**Finding the biaxial strain in the (0001) plane that gives Ga6AsP5 (P3m1) a chosen volume per atom**

For Ga6AsP5 (P3m1), the question is at which biaxial strain in the (0001) plane the volume per atom reaches 20.9 Å³, within 0.1 Å³. Calculations with PBE in VASP answer it one run at a time. It helps to keep in mind that the calculations cover just -1, 0, +1 and +2 %, and nothing beyond these settings.

Starting at 0 %, the calculation returns 21.3 Å³. It is known that stretching a crystal usually gives it more volume. Because the result obtained so far is too high, the next run uses -1 %, and it yields 20.9 Å³. The value now falls within the accepted range around the target, so the search is complete after two runs.